Finding a crystal with a given volume per atom among crystals that contain bismuth

Which of 11 crystals that contain bismuth has a volume per atom of 13.6 Å³, within 0.8 Å³? We calculate the volume per atom one candidate at a time with r2SCAN in VASP.

For guidance, the known mean atomic mass of every candidate is listed here.

```
candidate           mean atomic mass (u)
In4BiP3 (I-42m)                       95
AlGaBi2 (P-4m2)                      129
BBi (P6_3/mmc)                       110
B4Bi3P (I-42m)                        88
BBi (CsCl type)                      110
RuBi3 (ReO3 type)                    182
BiTe (P6_3/mmc)                      168
B2BiAs (R3m)                          76
LaBi (rock salt)                     174
BiTe3 (Cu3Au type)                   148
Na2WBiO6 (Fm-3m)                      53
```

The choice is guided by earlier results for crystals that contain bismuth: where the mean atomic mass is higher, the volume per atom is mostly larger as well.

1. First up is B2BiAs: 17.1 Å³.
2. The value lies above the target. Next is Na2WBiO6, whose mean atomic mass of 53 u is lower, and it gives 13.7 Å³.

Here the search ends, since this is the crystal that was looked for.